The minimum direct gap of HfTiO4 (I4_1md) as a function of the strain along [001] under uniaxial stress

We want to find the strain along [001] under uniaxial stress at which the minimum direct gap of HfTiO4 (I4_1md) reaches 2.505 eV, within 0.010 eV. To answer this, we run PBEsol calculations in the unnamed code. The settings open to us are limited to 0, +1.2, +2.4 and +3.6 %, so only these can be considered.

The first run, at 0 %, gives 2.579 eV. Too high at the first, end-of-range setting. That leaves settings on one side only. The next, +2.4 %, gives 2.476 eV. A linear estimate from the last two runs points to about +1.7 %. The nearest setting we can use is +1.2 %, and it gives 2.529 eV. Since the neighbouring settings +1.2 % and +2.4 % give results on either side of the target of 2.505 eV, and both fall outside the tolerance, the search cannot succeed with the settings available. The nearer result belongs to +1.2 %, at 2.529 eV. Linear interpolation between the two suggests a setting of about +1.7 %.